Finding the isotropic strain that gives CsSnI3 (cubic perovskite) a chosen shortest interatomic distance

At what isotropic strain does the shortest interatomic distance of CsSnI3 (cubic perovskite) reach 3.101 Å, to within 0.005 Å? We answer this with calculations using PBEsol in the unnamed plane-wave code. Only the settings 0, +0.6, +1.2, +1.8, +2.4 and +3 % are open to calculation, and no values in between can be tried.

We begin at 0 % and obtain 3.065 Å. So far the value is too low. Physics gives a clear hint here: stretching the lattice lengthens the bonds. Following that hint, we move to +1.2 % and obtain 3.102 Å. This meets the tolerance, and no further runs are needed.